Runs with PBEsol in VASP 6.6.1 were used to locate the thickness of a film with (100) faces at which the ionisation energy of ZnGeN2 (Pna2_1) equals 5.579 eV to within 0.010 eV. We can run the calculations at 5.4, 8.2, 10.9 and 13.6 Å and at no other setting.

A first calculation at 5.4 Å returns 5.758 eV. The opening run was at the limit of the settings and gave too high a value. All other settings are therefore on the same side, and 10.9 Å came next. It returned 5.574 eV. That result is within the tolerance of the target, which ends the search.